### Which of the crystals that contain zirconium has the effective electron mass we are after?

This example shows how to search 13 crystals that contain zirconium for an effective electron mass of 0.736 mₑ, to within 0.040 mₑ, by calculating the effective electron mass of one candidate at a time with PBEsol in GPAW. Earlier calculations give the band gap for every candidate, as shown here.

```
candidate           band gap (eV)
CaZr2PbO6 (P4mm)              2.8
Zr3GeO8 (C2/m)                2.2
ZrHf5N6O3 (Cm)                1.9
Sr2ZrSnO6 (I4/m)              4.1
ZrTiGe2O6 (Fm-3m)             1.7
Na4ZrSnSe6 (P1)               0.6
Zr3SiO8 (C2/m)                2.4
ZrHf2SnO8 (P1)                3.4
Zr2HfSiO8 (C222)              3.4
PbZrO3 (P4mm)                 2.1
Zr3Sn3N8 (R-3m)               1.8
ZrHfGeSnO8 (Pmmm)             1.3
Sr3ZrTi2O9 (P-3m1)            2.2
```

A helpful pattern from earlier results on crystals that contain zirconium is that a larger band gap usually comes with a larger effective electron mass. We follow it when choosing.

The first candidate is Na4ZrSnSe6. Its effective electron mass comes out as 0.323 mₑ. That is too low, so we pick a crystal with a larger band gap: ZrTiGe2O6, whose band gap is 1.7 eV. It gives 0.271 mₑ. This time the rule of thumb fails: ZrTiGe2O6 is further from the target than before. So band gap is not all that counts, and we keep going. Since the value is too low, we look for a larger band gap. Zr3SiO8 has 2.4 eV, and its result is 0.710 mₑ. The result is near enough to 0.736 mₑ, and this crystal is the one we wanted.